Finding the biaxial strain in the (001) plane that gives MgZnCd2S4 (Pm) the minimum direct gap we want

For MgZnCd2S4 (Pm), we look for the biaxial strain in the (001) plane that brings the minimum direct gap to 1.441 eV, within 0.010 eV. Each run uses PBEsol in the unnamed plane-wave code. We can only run calculations at -1.2, 0, +1.2 and +2.4 %, so those are the settings we have to work with.

We start at 0 % and get 1.646 eV. We're above the target, but with a single run we can't tell which direction helps. So we run at -1.2 % and get 1.657 eV. Wrong direction. We go to the other side, to +2.4 %, and get 1.440 eV. We are within the tolerance now, so we can stop. In total it takes three runs. Reading between the runs, we'd reach exactly 1.441 eV at about +2.39 %.